## Which of the crystals of space group R32 has the wanted minimum direct gap

Which of these 12 crystals of space group R32 has a minimum direct gap of 2.086 eV, within 0.100 eV? The minimum direct gap is calculated with r2SCAN in VASP 6.6.1, one candidate at a time. Each crystal structure had first been relaxed with PBE, and these calculations build on that. The mean atomic mass of each candidate is already known and listed below.

| candidate | mean atomic mass (u) |
|---|---|
| HfAl2PbO6 | 53.6 |
| MgHfAl2O6 | 35.3 |
| LuScAl2O6 | 37.0 |
| LaSc2SbO6 | 44.7 |
| AlGaSe3 | 66.7 |
| LaSc3B4O12 | 25.5 |
| LuYAl2O6 | 41.4 |
| SrHfAl2O6 | 41.6 |
| LuSc2BiO6 | 57.0 |
| Sc2AlBiO6 | 42.2 |
| LaIn3B4O12 | 35.9 |
| CaSc2HfO6 | 40.4 |

Earlier results for crystals of space group R32 show that those with a higher mean atomic mass mostly have a smaller minimum direct gap, which helps guide the choice.

Starting with CaSc2HfO6, the calculation gives 3.467 eV.

Since the result is above the target, a crystal with a higher mean atomic mass comes next. HfAl2PbO6, at 53.6 u, gives 3.530 eV.

The result for HfAl2PbO6 moved away from the target, against the rule of thumb, so the mean atomic mass is not all that counts. The search goes on. To bring the value down, a crystal with a higher mean atomic mass is needed. AlGaSe3, with a mean atomic mass of 66.7 u, gives 0.460 eV.

From a straight line through the last two points, the target corresponds to a mean atomic mass of roughly 59.8 u. Among the remaining crystals, LuSc2BiO6 with 57.0 u comes closest. It gives 2.069 eV.

The result falls within the tolerance, so this crystal is the answer and no more candidates need checking.